One candidate at a time, the maximum zone-centre phonon frequency without LO shift of 15 crystals that contain hafnium is calculated with PET-MAD-S 1.6 in UPET until one comes to 305.7 cm⁻¹ within 20.0 cm⁻¹.

Earlier calculations supply the mean nearest-neighbour distance for the candidates, tabulated here.

| candidate | mean nearest-neighbour distance (Å) |
|---|---|
| HfTaSi2 (P2_1/m) | 2.52 |
| HfMo3N4 (P-6m2) | 2.17 |
| Zr2HfN3 (P-3m1) | 2.27 |
| Hf3Ti2NbN6 (Amm2) | 2.16 |
| Hf2TiC3 (I4/mmm) | 2.23 |
| HfBeAg2S4 (I-42m) | 2.27 |
| ZrHf (WC type) | 3.17 |
| HfCr2 (cubic Laves) | 2.64 |
| HfWO4 (Pc) | 2.03 |
| ZrHfAl4C5 (R3m) | 2.08 |
| Zr2HfTiN4 (Imm2) | 2.23 |
| HfZn2 (cubic Laves) | 2.71 |
| HfSi5N8 (Pm) | 1.75 |
| Hf2AlCu (Heusler) | 2.84 |
| HfNbAl6 (C2/m) | 2.73 |

Earlier results suggest that, within crystals that contain hafnium, the maximum zone-centre phonon frequency without LO shift is mostly lower where the mean nearest-neighbour distance is larger. This informs the next choice.

The first candidate is ZrHf, with a maximum zone-centre phonon frequency without LO shift of 135.7 cm⁻¹. That is too low. The next candidate has a smaller mean nearest-neighbour distance: Hf2AlCu (2.84 Å), which gives 310.8 cm⁻¹. Target met: Hf2AlCu gives 310.8 cm⁻¹, after two runs in all.